The aim was to find the thickness of a film with (110) faces at which the electron affinity of GaP (zinc blende) reached 4.194 eV, within 0.020 eV. Calculations with PBEsol+SOC in GPAW were used. The calculations used structures relaxed beforehand with PBE. Runs were possible only at 3.9, 7.8, 11.7 and 15.6 Å.

A first calculation at 15.6 Å returned 4.246 eV. Since the opening run sat at the edge of the available settings and came out too high, only one direction was left to search. 11.7 Å followed and returned 4.232 eV. The last step went the right way but not far enough, so the next run was at 7.8 Å. It gave 4.190 eV. That met the target of 4.194 eV within the tolerance, which closed the search.